For CuAuSn2 (Imm2), the biaxial strain in the (100) plane is varied until the volume per atom comes within 0.06 Å³ of 21.90 Å³, with each setting calculated in VASP 6.6.1 at the PBE level. Runs are restricted to the settings -3, -1.5, 0, +1.5 and +3 %.

Starting at 0 %, the first result is 21.62 Å³.

The value obtained so far is too low. Since stretching a crystal usually gives it more volume, the next run is made with +1.5 %, which gives 21.89 Å³. The search therefore ends, the target of 21.90 Å³ having been reached within the tolerance after two runs.